A crystal with a band gap of 1.46 eV, within 0.09 eV, was sought among 8 crystals that contain magnesium. The band gap was calculated for one candidate after another with PBEsol in VASP. The formation energy of each candidate is known from earlier calculations and is listed below.

```
candidate,structure,formation energy (eV/atom)
Mg3HgSeS3,Pm,-1.071
Mg3CdSeS3,Pmm2,-1.176
MgCd2N2,I4/mmm,0.322
Mg4AgAu3Sb4,P-43m,-0.401
MgZrBi2,R-3m,-0.198
Mg5Cd3S8,P-42m,-1.115
MgHf2ZnAl8N12,Cm,-1.391
MgNiTe4,P2_1/c,-0.326
```

Earlier results for crystals that contain magnesium show that those with a higher formation energy mostly have a smaller band gap, and this was used to guide the choice of candidates. First, MgNiTe4 was calculated, with a result of 0.00 eV. To bring the result up, Mg5Cd3S8 was taken next, as its formation energy of -1.115 eV/atom is lower. It gave 2.29 eV. To bring the result down, Mg4AgAu3Sb4 was taken next, as its formation energy of -0.401 eV/atom is higher. It gave 0.00 eV. Too low a result was obtained, and the next candidate, Mg3HgSeS3, was picked for its lower formation energy of -1.071 eV/atom. Its result is 1.31 eV. The search has been stopped without a match. From the results so far and the rule that guided the search, the wanted crystal should have a formation energy between -1.115 eV/atom and -1.071 eV/atom, but none of the untried candidates falls in that range. The closest result was that of Mg3HgSeS3, with 1.31 eV.